# Finding the biaxial strain in the (001) plane that gives TlCuSe2 (I-42d) the wanted mean nearest-neighbour distance

At which biaxial strain in the (001) plane does the mean nearest-neighbour distance of TlCuSe2 (I-42d) reach 2.5027 Å, within 0.0005 Å? We answer this with calculations using PBE+D3(BJ) in CP2K. We can only run the calculations at the following settings: -0.75, 0, +0.75 and +1.5 %. Values in between are not available.

The first run, at 0 %, gives 2.4956 Å. So far the value is too low. Here some physics helps: stretching a crystal usually moves its atoms apart. Following that, we try +1.5 % and get 2.5024 Å. Good, that lies within the tolerance of the target value. The search ends here.